Among 12 nitrogen-doped crystals, a crystal with a substitution energy of 4.183 eV, within 0.100 eV, was sought by calculating the substitution energy of one candidate after another with SevenNet-0 in SevenNet.

The table below lists the candidates together with their change in volume per atom, taken from earlier calculations.

```
candidate	crystal structure	defect	change in volume (%)
Ta2Pb2O7	Fd-3m	N-doped, cell of 44 atoms	-0.4
MgO	rock salt	N-doped, cell of 32 atoms	1.1
Li5CuSO2	P4/mmm	N-doped, cell of 36 atoms	-4.9
Li3ClO	Pm-3m	N-doped, cell of 40 atoms	1.6
HfC	I4/mmm	N-doped, +0.5% biaxial strain in the (001) plane, cell of 32 atoms	-0.2
Mg4Zn3O7	C2/m	N-doped, cell of 42 atoms	0.2
Cd4HgS5	R3m	N-doped, cell of 30 atoms	-2.8
GeO2	Pbcn	N-doped, cell of 24 atoms	1.0
Ti4O5	I4/m	N-doped, cell of 36 atoms	-0.4
ZrO2	Pca2_1	N-doped, cell of 24 atoms	0.7
TiSi3O8	Immm	N-doped, cell of 36 atoms	0.6
SrRuTeO6	P312	N-doped, cell of 27 atoms	0.7
```

Earlier results for nitrogen-doped crystals show that those with a larger change in volume per atom mostly have a higher substitution energy, and this trend guided the choice.

1. Starting with N-doped Ti4O5, the calculation gives a substitution energy of 1.871 eV.
2. As the value is below the target, N-doped Li3ClO is chosen next for its larger change in volume per atom of 1.6 %, and it gives 5.353 eV.
3. Drawing a straight line through the last two points suggests a change in volume per atom of roughly 0.9 %, and N-doped GeO2, at 1.0 %, is the closest candidate left. Its value is 4.625 eV.
4. According to a linear estimate, the target corresponds to a change in volume per atom of about 0.6 %. The candidate closest to this among those left is N-doped TiSi3O8 (0.6 %), with a result of 4.750 eV.
5. The outcome for N-doped TiSi3O8 runs counter to the expected trend, so the change in volume per atom cannot be the sole guide. Since the value exceeds the target, the next candidate is N-doped Mg4Zn3O7, whose change in volume per atom is smaller at 0.2 %. Its result is 4.162 eV.

This crystal is therefore the one that was sought, and the search ended there.